This section identifies which of 9 crystals that contain sulfur has a volume per atom of 21.4 Å³, within 0.4 Å³. We calculated candidates one by one with MACE-MPA-0 in MACE 0.3.16. The table gives the mean atomic mass, known beforehand for all candidates.

| candidate | structure | mean atomic mass (u) |
|---|---|---|
| Be2CdHgS4 | P3m1 | 57.4 |
| Mg2Pb3SeS4 | R3m | 87.7 |
| ZnPb2S3 | P-3m1 | 96.0 |
| Zn3SeS2 | I-4m2 | 56.5 |
| ZnCd2SeS2 | P3m1 | 72.2 |
| In2TeS | Fmmm | 97.3 |
| Ni3S2 | R32 | 48.0 |
| Cd2SeS | P3m1 | 84.0 |
| CuPS2 | R3m | 39.7 |

We guided the choice by a trend seen in earlier results for crystals that contain sulfur. Those with a higher mean atomic mass mostly show a larger volume per atom.

The first calculation, for ZnPb2S3, gives 23.3 Å³. The value is too high. The next candidate, Mg2Pb3SeS4, has a lower mean atomic mass of 87.7 u and gives 24.0 Å³. The result for Mg2Pb3SeS4 runs against the expected trend. So the mean atomic mass does not fully determine the outcome. To lower the result, we chose ZnCd2SeS2, whose mean atomic mass is lower (72.2 u). This gives 25.4 Å³. For ZnCd2SeS2, the value went the wrong way. The mean atomic mass alone does not decide the result. To lower the result, we chose Zn3SeS2, whose mean atomic mass is lower (56.5 u). This gives 21.3 Å³. This is the crystal that was sought.